The strain along the line at right angles to a shortest lattice vector under uniaxial stress at which WMoSe4 (single layer) has a minimum direct gap of 1.460 eV (tolerance 0.006 eV) is determined from a series of PBEsol calculations with FLEUR. The crystal structures were relaxed beforehand with PBE. Calculations are available only at 0, +0.75, +1.5 and +2.25 %.

Run 1: 0 %, result 1.472 eV. The value from the first run, taken at the outermost setting, was too high. This left one side of the range open, and +0.75 % was tried next, with the result 1.443 eV. The search ends without a match. Settings 0 % and +0.75 % are neighbours and their results enclose 1.460 eV, yet both fall outside the tolerance. Closest: 0 %, 1.472 eV. Interpolated setting for the target: about +0.31 %.